Screening crystals that contain aluminium by band gap

This search looks for a crystal among 11 crystals that contain aluminium whose band gap comes to 3.714 eV, to within 0.100 eV. Each is calculated in turn with r2SCAN+rVV10 in the unnamed plane-wave code. Earlier calculations supply mean nearest-neighbour distance for all candidates, listed below.

\begin{tabular}{lr}
\hline
candidate & mean nearest-neighbour distance (Å) \\
\hline
ScAl2GaP4 (P4/mmm) & 2.52 \\
AlCuPt2 (P4/mmm) & 2.64 \\
AlIn2Fe3Co6 (Immm) & 2.47 \\
TaAlO4 (Cmc2\_1) & 1.83 \\
SrAlGaSe4 (P4/nbm) & 2.52 \\
AlGaAg2S4 (I-4) & 2.33 \\
YSc3AlN5 (R3m) & 2.23 \\
ScAl3N4 (P-43m) & 1.93 \\
Al3As2P (P3m1) & 2.41 \\
GaAlAs2 (P-4m2) & 2.45 \\
Al5Ni (C2/m) & 2.69 \\
\hline
\end{tabular}

The choice follows a trend seen before in crystals that contain aluminium. A larger mean nearest-neighbour distance there mostly means a smaller band gap. First candidate: GaAlAs2. Band gap: 1.473 eV. Result too low. Next candidate ScAl3N4, mean nearest-neighbour distance 1.93 Å, smaller than before. Result 3.723 eV. Target met. This crystal ends the search after two runs.